Target: a volume per atom of 13.30 Å³ for K2ZrMoO6 (P4/mmm), within 0.03 Å³, to be reached by adjusting the pressure. Runs use r2SCAN in VASP. The settings open to us are limited to 0, 2, 4, 6 and 8 GPa.

A first calculation at 8 GPa yields 12.71 Å³. Current result too low, and pressure lowers the volume per atom, so the search moves to 6 GPa. Result: 12.84 Å³. By a straight line through the last two points, the target lies at about -1.1 GPa. The run at 0 GPa, the closest setting available, gives 13.29 Å³. Close enough to 13.30 Å³, and the search stops here.